A crystal with a minimum direct gap of 4.2 eV, within 0.1 eV, was sought among 10 crystals that contain caesium. The minimum direct gap was calculated for one candidate after another with LDA in Quantum ESPRESSO 7.5. The calculations were done on structures that had previously been relaxed with r2SCAN.

The mean atomic mass is already known for every candidate and is listed below:

```
candidate     structure  mean atomic mass (u)
CsMnBi           P4/nmm                 132.3
Cs4CdPb3Br12      Im-3m                 111.2
CsClO3              R3m                  43.3
Cs3AuGe4           Pmmn                 110.8
CsCSN              Pnma                  47.7
CsBiTe2            R-3m                 149.3
CsTlCl3           Fm-3m                  88.7
CsICl2             R-3m                  82.7
Cs3AgGe4           Pmmn                  99.6
Cs2PbCl6          Fm-3m                  76.2
```

Among crystals that contain caesium, earlier results indicate that the minimum direct gap is mostly smaller where the mean atomic mass is higher. This served as a guide in the search. The search was started with CsClO3, which gave 5.2 eV. To bring the result down, CsICl2 was taken next, as its mean atomic mass of 82.7 u is higher. It gave 2.4 eV. The last two results, joined by a straight line, reach the target at a mean atomic mass of about 57.4 u. The candidate nearest to this, CsCSN (47.7 u), gave 4.2 eV. The target of 4.2 eV is met within the tolerance, so this crystal is the one that was sought.